So for K2PNO6 (Pm), we're looking for the biaxial strain in the (001) plane where the volume per atom comes out at 17.51 Å³, within 0.03 Å³. The runs are PBEsol, done in ABINIT 10.8.3. The choices are -0.75, 0, +0.75 and +1.5 %. Those are the only settings we can run.

Start with 0 %. It comes out at 17.15 Å³.
Right now we are too low. Here is the physics: stretching a crystal usually gives it more volume. That points to +0.75 %. The result is 17.33 Å³.
A linear estimate from the last two runs says about +1.50 %. Closest available is +1.5 %. It gives 17.50 Å³.
Close enough to 17.51 Å³. We can stop.